Search over the biaxial strain in the (010) plane for a target density of CuAgAs2S2 (Pmn2_1)

For CuAgAs2S2 (Pmn2_1), the biaxial strain in the (010) plane was varied to bring the density to 4.874 g/cm³, within 0.010 g/cm³. Each run was a PBE calculation in GPAW 26.7.0. Because runs were possible at -3, -2, -1 and 0 % only, the search was restricted to this set of settings.

I started at 0 %, which gave 4.848 g/cm³. At this point the value was too low. From physics, stretching a crystal usually lowers its density. Following this, -1 % was run next and gave 4.906 g/cm³. In the end no available setting worked. The target, 4.874 g/cm³, was between the values from -1 % and 0 %, and both missed the tolerance. The best of these was 0 % at 4.848 g/cm³. A linear fit between the two results suggested about -0.4 %.